Target: a volume per atom of 13.50 Å³ (within 0.50 Å³) among 11 crystals that contain lithium. Candidates are calculated one at a time with PBE using VASP.

Each candidate with its known mean atomic mass:

```
candidate	structure	mean atomic mass (u)
LiGaTeO	P3m1	55.07
LiTiO2	R3m	21.70
Li2ZnAl	Heusler	26.56
Li4Mg8GaAg3	Pm-3m	38.47
Li2Te	antifluorite	47.16
Li2NbVO6	R-3	25.37
LiNiSi4	I4/mcm	29.66
Li2LaCd	Heusler	66.30
LiMg2Pt	Heusler	62.66
Li2BiSbO4	Pmma	51.08
NaLiTi4O8	F-43m	24.96
```

In earlier results for crystals that contain lithium, those whose mean atomic mass is higher mostly have a larger volume per atom. The selection follows this rule, restricted to crystals that contain lithium. The search begins with LiGaTeO, whose volume per atom comes out at 18.44 Å³. Too high: the search moves to a lower mean atomic mass, choosing Li4Mg8GaAg3 (38.47 u). The result is 18.60 Å³. With Li4Mg8GaAg3, the result moved the wrong way despite its mean atomic mass. Other factors play a part, and the search goes on. The next candidate, LiTiO2, has a lower mean atomic mass of 21.70 u and gives 9.49 Å³. By linear estimate from the last two results, the target lies near a mean atomic mass of 29.08 u. The closest remaining candidate, LiNiSi4 at 29.66 u, gives 13.28 Å³. This matches the target of 13.50 Å³ within the tolerance, so the crystal is the one looked for.